## Finding the biaxial strain in the (001) plane that gives MgHfZn4 (Pmma) the right volume per atom

Calculations with PBE in VASP are used to track down the biaxial strain in the (001) plane at which the volume per atom of MgHfZn4 (Pmma) comes to 16.92 Å³, allowing a margin of 0.02 Å³. Runs are available at -0.75, 0, +0.75 and +1.5 % and at no other settings.

To begin with, a run at 0 % gives 16.58 Å³. It is known that stretching a crystal usually gives it more volume. Since the value found so far is too low, the search shifts accordingly to +0.75 %, where the result is 16.74 Å³. A straight line through the last two runs reaches the target at about +1.59 %. The nearest available setting is +1.5 %, which gives 16.91 Å³. With that, the target of 16.92 Å³ is met within the tolerance, and three runs turned out to be enough.